Out of 10 films with (110) faces, we want one whose electron affinity comes to 0.885 eV, with a tolerance of 0.100 eV. The electron affinity is computed with PBE in GPAW 26.7.0, one candidate after another. All structures used here were first relaxed with LDA. Earlier calculations give the band gap for each of the candidates, as listed below.

```
candidate,crystal structure,film,band gap (eV)
ZnSnSb2(110),I-42d,4.4 Å,0.482
In4Se3(110),Pnnm,9.3 Å,0.206
SiO2(110),C222_1,4.3 Å,5.618
ScAlN2(110),P4/mmm,8.5 Å,1.332
ZrSnS4(110),Imma,5.1 Å,0.991
CsRb2Cl3(110),–,"8 Å, Rb at the surface",4.298
In3AsP2(110),–,"12 Å, As at the surface",1.063
CsTl2Cl3(110),–,"8 Å, Tl at the surface",2.339
CaF2(110),fluorite,9.4 Å,5.742
CsCl(110),CsCl type,8.4 Å,4.443
```

Earlier results for films with (110) faces show that those with a larger band gap mostly have a smaller electron affinity. We use this to guide the choice.

We start with SiO2(110), which gives 2.716 eV. To bring the result down, we choose CaF2(110), whose band gap of 5.742 eV is larger. Its result is 0.842 eV. CaF2(110), with 0.842 eV, meets the target of 0.885 eV. That took two runs.